Task: find the pressure at which the minimum direct gap of Cs3I2Br (C2/m) reaches 5.337 eV, within 0.020 eV. We answer this with PBE0@PBE calculations in GPAW. The crystal structures were relaxed beforehand with another method, PBEsol. The available settings are 0, 1.5, 3 and 6 GPa. No other values can be used.

First we calculate at 1.5 GPa. This gives 5.777 eV. Too high. With only one run, the direction is unknown. So we try 6 GPa next and get 5.324 eV. That meets the target of 5.337 eV. No more runs are needed. Between the runs, interpolation gives exactly 5.337 eV at about 5.87 GPa.